# Target maximum zone-centre phonon frequency without LO shift of PtSiSnC (R3m): determination of the pressure

Calculations with rev-vdW-DF2 in VASP determine the pressure at which the maximum zone-centre phonon frequency without LO shift of PtSiSnC (R3m) comes to 797.5 cm⁻¹, within 4.0 cm⁻¹. Settings other than 0, 4, 8 and 16 GPa are not available.

A first run at 0 GPa yields 754.1 cm⁻¹. Since the first run, at an extreme setting, came out too low, only the settings on one side remain. Setting 8 GPa follows and gives 798.1 cm⁻¹. This meets the target within the tolerance, and no further runs are needed.